Finding the right pressure for a chosen density in AlP (zinc blende)

For AlP (zinc blende), the aim is a density of 2.49 g/cm³, within 0.01 g/cm³. The question is what pressure gets there, and r2SCAN calculations in VASP answer it. The search is confined to 0, 1.5, 3 and 6 GPa, as these are the only settings at which runs can be made.

A first calculation is made at 0 GPa. It returns 2.35 g/cm³. It is well established that pressure raises the density. Given that the current value is too low, 1.5 GPa is the natural next choice, and it yields 2.39 g/cm³. By a linear estimate from the last two runs, the target lies near 5.2 GPa. The run at 6 GPa, the nearest setting available, gives 2.49 g/cm³. This lands close enough to the target of 2.49 g/cm³, and the search stops there.